At which biaxial strain in the (11-20) plane does the density of Al2In2As3P (R3m) come to 5.628 g/cm³, within 0.006 g/cm³? The question is addressed by calculations with r2SCAN, carried out in VASP. Calculations are available only at -2.4, -1.6, -0.8 and 0 %, so the question can be answered only for these settings.

For the first run, at −1.6 %, the value obtained is 5.673 g/cm³. It is known that stretching a crystal usually lowers its density. With the current value too high, the search therefore continues at 0 %, where the result is 5.588 g/cm³. The last two runs, joined by a straight line, point to roughly −0.75 %. Since −0.8 % is the nearest setting available, it is calculated next and gives 5.627 g/cm³. That value is acceptable, and the search is complete.

Listed in the table that follows are all of the runs discussed above, from first to last.

```
strain (%)  density (g/cm³)
−1.6                  5.673
0                     5.588
−0.8                  5.627
```